This search asks which biaxial strain in the (001) plane gives SiGe7 (P-43m) a volume per atom of 23.03 Å³, with a tolerance of 0.02 Å³. The answer comes from a series of calculations with SevenNet-l3i5 in SevenNet 0.13.0. Only -1.5, -1, -0.5 and 0 % are available as settings for the runs, and any answer must be chosen from among them.

A first run at 0 % gives us 23.28 Å³. With a value that is too high, we can use what physics tells us to pick the next setting. In this case stretching a crystal usually gives it more volume, which points toward -0.5 %, and that setting gives 23.16 Å³.

The last two runs define a straight line that crosses the target at around -1.04 %. At -1 %, the closest setting to that, the result is 23.04 Å³. The result lies within the tolerance, which means the search is finished. Reaching 23.03 Å³ took three runs.